This section determines the biaxial strain in the (001) plane at which Ge8Se7S (Pm) has a band gap of 0.75 eV, to within 0.05 eV, using LAK calculations in VASP. Before these calculations, I relaxed the crystal structures with rev-vdW-DF2. Only a fixed set of settings could be run, namely -3, -1.5, 0, +1.5 and +3 %.

I began at 0 %, which gave 1.03 eV.

Too high a value and no indication of direction led to a second run, at +1.5 %, which yielded 1.32 eV.

From a straight line through the previous two runs, I estimated about -1.4 %. The nearest setting available was -1.5 %, where the value came out as 0.73 eV.

This falls within the tolerance, and the search was complete.